Finding a target density among crystals of space group P6_3/mmc

The question here was which of the 11 crystals of space group P6_3/mmc reaches a density of 6.885 g/cm³ to within 0.200 g/cm³. I used PBE+D3(BJ) in VASP and calculated the candidates one after the other.

For every candidate the mean atomic mass was known beforehand, as shown in the table.

```
candidate	mean atomic mass (u)
Sb	121.76
SrO	51.81
Hg	200.59
InSe	96.90
In	114.82
Zr	91.22
WSe2	113.93
AlN	20.49
GeCl2	47.84
La	138.91
GaS	50.89
```

Earlier results for crystals of space group P6_3/mmc show that those with a higher mean atomic mass mostly have a higher density. I used this to guide my choice. The first candidate I calculated was WSe2, and its density came out as 9.516 g/cm³. Since the result was above the target, I moved to a lower mean atomic mass and tried GaS (50.89 u), which gave 3.923 g/cm³. From a linear estimate based on the last two results, the target should lie near a mean atomic mass of 84.28 u. The closest remaining candidate was Zr, at 91.22 u, which gave 6.757 g/cm³. This crystal matches the target of 6.885 g/cm³ within the tolerance, which ended my search.